Using GFN1-xTB in tblite 0.8.0, we search for the biaxial strain in the (0001) plane at which the mean nearest-neighbour distance of AlGa3As3P (R3m) equals 2.457 Å within 0.001 Å. In this exercise, calculations are limited to -1, 0, +1 and +2 %.

The first run, at 0 %, gives 2.448 Å. So far the value is too low. Since stretching a crystal usually moves its atoms apart, the next run uses +2 %, which gives 2.457 Å. That meets the target of 2.457 Å within the tolerance, and the search ends.